### Finding the strain along [0001] under uniaxial stress that gives Si7GeSnC7 (P3m1) a chosen uniaxial stress

For Si7GeSnC7 (P3m1), we look for the strain along [0001] under uniaxial stress at which the uniaxial stress comes to −3.265 GPa, within 0.400 GPa. Each run is a calculation with LDA in VASP. Calculations are available only at the following settings: -1, -0.5, +0.5 and +1 %.

The first run, at +0.5 %, gives 2.145 GPa. The value so far is too high. Since more stretching needs more tensile stress, the next setting should lie on the side this indicates, so we try −0.5 %. It gives −2.130 GPa. A linear estimate from the last two runs puts the target at about −0.77 %. The nearest setting we can use is −1 %, and it gives −3.990 GPa. Since −1 % and −0.5 % are adjacent settings and their results bracket −3.265 GPa without either being close enough, no setting satisfies the target. The best we can do is −1 %, which gives −3.990 GPa. A straight line through the two results crosses the target near −0.81 %.